# Searching films with (10-10) faces for a target electron affinity

The search covers 14 films with (10-10) faces. The goal is an electron affinity of 5.06 eV, within 0.10 eV. One by one, candidates get a PBEsol calculation in VASP 6.6.1.

Past calculations have worked out the band gap for each of these crystals. The table below collects them.

| candidate | crystal structure | film | band gap (eV) |
|---|---|---|---|
| SbTe(10-10) | P-3m1 | 5.0 Å | 0.3 |
| K2HgAs(10-10) | P6_3/mmc | 9.0 Å | 0.2 |
| NaLaTe2(10-10) | R-3m | 6.6 Å | 1.2 |
| AlAs(10-10) | wurtzite | 13.9 Å | 1.4 |
| HgS(10-10) | P6_3mc | 10.8 Å | 0.0 |
| ScAl3In2N6(10-10) | P31m | 4.9 Å | 1.0 |
| In6SbAs3P2(10-10) | P31m | 6.4 Å | 0.9 |
| GaN(10-10) | wurtzite | 8.3 Å | 1.6 |
| Ga5InAs6(10-10) | P31m | 18.2 Å | 0.8 |
| YF3(10-10) | P-3m1 | 13.6 Å | 7.2 |
| Cs2MgCdBr6(10-10) | P-3m1 | 6.6 Å | 3.5 |
| Al3GaIn2N6(10-10) | – | 9 Å, In at the surface | 1.2 |
| Zn2SeS(10-10) | P6_3mc | 10.1 Å | 1.6 |
| Sr2MgH6(10-10) | P-3m1 | 14.1 Å | 1.6 |

A rule of thumb guides the next pick. In earlier results for films with (10-10) faces, those with a larger band gap mostly have a smaller electron affinity.

First up is Sr2MgH6(10-10), with an electron affinity of 1.18 eV. To bring the value up, we need a smaller band gap. HgS(10-10) has 0.0 eV and gives 5.00 eV. So the search has found its crystal. It took two runs.